### How a crystal with a target effective electron mass is picked out from crystals of four elements

The task is to find which of 9 crystals of four elements has an effective electron mass of 0.542 mₑ, within 0.020 mₑ. For this, the effective electron mass of one candidate after another is calculated with r2SCAN, using VASP.

From earlier calculations, the band gap is already available for every candidate. These values are shown below.

\begin{tabular}{lr}
\hline
candidate & band gap (eV) \\
\hline
Zn4Te2SeS (Pmm2) & 1.4 \\
AlGa2SbAs2 (Cm) & 1.0 \\
ScTaGe2O6 (Fm-3m) & 1.9 \\
SrCaZr2O6 (Cmmm) & 3.8 \\
Y2TaNbO8 (P2) & 4.0 \\
MgCdGe2As4 (I-4) & 0.7 \\
Hf2SiGeO8 (I-4m2) & 5.6 \\
Ba2HI2F (P-4m2) & 4.1 \\
Al4GaB3As8 (Cm) & 0.8 \\
\hline
\end{tabular}

Among crystals of four elements, a larger band gap has mostly been found together with a larger effective electron mass in earlier results. The search is guided by this rule.

A value of 0.160 mₑ is obtained for Al4GaB3As8, the first candidate. The value is too low. The next candidate is therefore AlGa2SbAs2, whose band gap of 1.0 eV is larger, and 0.072 mₑ is found for it. With AlGa2SbAs2, the search has moved away from the target, contrary to the rule of thumb. Band gap is thus only a rough guide, and further candidates are tried. A larger band gap should bring the value up, so ScTaGe2O6 is chosen, with 1.9 eV. Its result is 0.299 mₑ. This result is too low, so a crystal with a larger band gap is chosen next: SrCaZr2O6, whose band gap is 3.8 eV. It gives 0.552 mₑ. This result lies within the tolerance, and the search among the crystals is stopped here after four runs.